## Screening crystals that contain vanadium for a target longitudinal speed of sound

Using SevenNet-l3i5 in SevenNet 0.13.0, we calculate the longitudinal speed of sound of 16 crystals that contain vanadium in sequence until one reaches 7.774 km/s within 0.200 km/s. Each candidate's mean atomic mass, known in advance, is given in the table.

| candidate | structure | mean atomic mass (u) |
|---|---|---|
| Ta4VN5 | I4/m | 84.5 |
| VMoN2 | P3m1 | 43.7 |
| ScVNi2 | P4/mmm | 53.3 |
| V6FeAu | Pm-3 | 69.8 |
| NbVSi3C5 | P3m1 | 28.8 |
| Ti3V3Si2C4 | P3m1 | 33.4 |
| ZrHfVN3 | Imm2 | 60.4 |
| HfTi2VO8 | P-1 | 37.8 |
| VAl6GaO12 | R3 | 23.7 |
| VCr2N3 | R32 | 32.8 |
| TiVPb2O6 | P4/mmm | 60.9 |
| TiVN2 | P4/mmm | 31.7 |
| V6AlP | Pm-3 | 45.5 |
| Ti2VWSi4 | Pmm2 | 55.4 |
| V6AlIn | Pm-3 | 55.9 |
| NbVW2 | Cm | 127.9 |

Prior data on crystals that contain vanadium link a higher mean atomic mass with a lower longitudinal speed of sound in most cases. This relation directs the search.

The first candidate is VCr2N3, with a longitudinal speed of sound of 9.629 km/s. To lower the result, the search moves to a higher mean atomic mass with ZrHfVN3 (60.4 u), which gives 6.547 km/s. Too low: the next candidate needs a lower mean atomic mass. HfTi2VO8, at 37.8 u, yields 7.741 km/s. The search concludes with this crystal, which matches the target.